The question addressed here is which of 11 crystals that contain copper reaches a maximum zone-centre phonon frequency without LO shift of 450.1 cm⁻¹, allowing a deviation of 20.0 cm⁻¹. Candidates were calculated singly with PBE in VASP.

Values of the mean nearest-neighbour distance from earlier calculations are available for all candidates and are shown in the table.

| candidate | mean nearest-neighbour distance (Å) |
|---|---|
| YCuSO (Pmm2) | 2.197 |
| Zr4CuHg (P4/mmm) | 3.001 |
| GaInCu2O4 (P-3m1) | 1.927 |
| MgCuSn (half-Heusler) | 2.705 |
| AlInCu2O4 (P2/m) | 1.910 |
| AlCoCuPt (P4mm) | 2.513 |
| ZnCu2 (I4/mmm) | 2.544 |
| La2AlCu (P4/mmm) | 3.215 |
| CuSn (P4/mmm) | 2.930 |
| Sc2InCuO4 (P-6m2) | 2.043 |
| NiCu (CsCl type) | 2.457 |

Within crystals that contain copper, the mean nearest-neighbour distance and the maximum zone-centre phonon frequency without LO shift have mostly moved in opposite directions in earlier results, those with a larger mean nearest-neighbour distance having a lower maximum zone-centre phonon frequency without LO shift. The next candidate is chosen accordingly.

The search begins with NiCu, which gives 255.3 cm⁻¹. The next candidate is Sc2InCuO4, selected for its smaller mean nearest-neighbour distance of 2.043 Å, since the previous value was too low. Its result is 691.3 cm⁻¹. The last two results define a straight line. It reaches the target at a mean nearest-neighbour distance of about 2.272 Å. Among those left, YCuSO is closest, at 2.197 Å, and gives 455.1 cm⁻¹. This crystal meets the target within the tolerance and is the one sought.